Tuning the volume per atom of Ti4VN5 (R-3m) by biaxial strain in the (11-20) plane

The aim is to find the biaxial strain in the (11-20) plane at which Ti4VN5 (R-3m) has a volume per atom of 9.41 Å³, to within 0.01 Å³. Calculations were carried out with PBEsol in VASP. Calculations are available only at 0, +0.75, +1.5 and +2.25 %.

The search begins at 0 %, where the result is 9.13 Å³. The result up to this point is too low. Given that stretching a crystal usually gives it more volume, the setting +0.75 % is taken next, and it gives 9.22 Å³. According to a straight line through the last two values, the target should be met at roughly +2.33 %. The run at +2.25 %, the nearest setting available, gives 9.41 Å³. This value meets the target within the tolerance, and the search is therefore complete.